**SiSn (P3m1): strain normal to the plane against biaxial strain in the (11-20) plane**

Which biaxial strain in the (11-20) plane gives SiSn (P3m1) a strain normal to the plane of 1.10 %, within 0.20 %? This is found by calculation, with MACE-MPA-0 in MACE 0.3.16. The choice is restricted to -2, -1, +1 and +2 %.

Starting at +1 %, the value comes out at -1.07 %.

So far the result is too low. It is known that a crystal that is stretched in a plane usually gets thinner across it. The search therefore moves to -1 %, which gives 1.10 %.

That meets the target of 1.10 % within the tolerance, so no further runs are needed.